# Biaxial strain in the (100) plane needed for a chosen density in Sr2TaInO6 (C2/m)

Target: a density of 6.620 g/cm³ for Sr2TaInO6 (C2/m), within 0.010 g/cm³. I vary the biaxial strain in the (100) plane and calculate with PBE, using VASP. I have no settings other than 0, +1, +2 and +3 % to work with.

At +3 % the result is 6.535 g/cm³. The value so far is too low. Since stretching a crystal usually lowers its density, I moved to +1 %, which gave 6.707 g/cm³.

From a straight line through the last two runs: about +2.0 %. Next run at +2 %, the closest I can use. Result: 6.621 g/cm³. That is within the tolerance, so I stop here.